The question here is at which biaxial strain in the (001) plane the density of NaFeAs (P4/nmm) reaches 4.93 g/cm³, within 0.01 g/cm³. Calculations with PBEsol in VASP 6.6.1 are used to answer it. Only the settings -2.4, -1.2, 0, +1.2 and +2.4 % were available for the runs.

Starting at 0 %, the calculation gives 4.99 g/cm³. It is known that stretching a crystal usually lowers its density. With the present value too high, the next run therefore uses +1.2 %, which yields 4.93 g/cm³. This is within the tolerance, so the search ends here.